Search over biaxial strain in the (001) plane for a target band gap in ZnP2O6 (Cc)

This entry records the search for the biaxial strain in the (001) plane at which the band gap of ZnP2O6 (Cc) reaches 4.869 eV, within 0.007 eV. Each run is a PBEsol calculation performed in GPAW. Calculations are available only at the following settings: -1, 0, +1 and +2 %.

The search begins at 0 %, where the result is 4.882 eV. Being too high, this value calls for a second run, since the direction cannot be inferred from one point. At +2 % the result is 4.799 eV. Between 0 % and +2 % the value passes through the target, so a run at +1 % is made in that interval. It returns 4.846 eV. No available setting meets the tolerance. The target of 4.869 eV lies between the results for the neighbouring settings 0 % and +1 %, but neither is close enough. The closer of the two is 0 %, with 4.882 eV. Linear interpolation between the two results reaches the target at about +0.4 %.

The table that follows gathers all of the runs described above, in their original order.

| strain (%) | band gap (eV) |
|---|---|
| 0 | 4.882 |
| 2 | 4.799 |
| 1 | 4.846 |